**Among crystals of three elements, one with the right maximum zone-centre phonon frequency without LO shift**

One by one, 14 crystals of three elements can be calculated with r2SCAN in VASP. The question is which of them has a maximum zone-centre phonon frequency without LO shift of 422.7 cm⁻¹, within 30.0 cm⁻¹. The following table lists the volume per atom of the candidates, known from earlier calculations.

| candidate | volume per atom (Å³) |
|---|---|
| BeSnAs2 (I-42d) | 22.28 |
| MnCo2Ge (Heusler) | 11.50 |
| Hg4Se3S (P-43m) | 28.78 |
| MgSnN2 (R3m) | 14.06 |
| NbCoSi (half-Heusler) | 14.60 |
| Ag3PO4 (P-43n) | 13.61 |
| Al4SeS3 (Pm) | 23.95 |
| Al2InSb3 (P3m1) | 31.34 |
| TaSiAs (P4/nmm) | 16.11 |
| HfTaB2 (P4/mmm) | 12.90 |
| LaTaO4 (P2/c) | 13.81 |
| GaH2F (P4/mmm) | 11.21 |
| BaPd2Sb2 (P4/mmm) | 25.89 |
| CaSiAs2 (I-42d) | 24.18 |

The search is guided by earlier results for crystals of three elements, in which a larger volume per atom usually came with a lower maximum zone-centre phonon frequency without LO shift.

We begin with MgSnN2. Its maximum zone-centre phonon frequency without LO shift comes out as 679.0 cm⁻¹. Since the result is too high, the search turns to TaSiAs, whose volume per atom is larger at 16.11 Å³. Its result is 417.9 cm⁻¹. The value lies within the tolerance, which makes this crystal the answer to the search.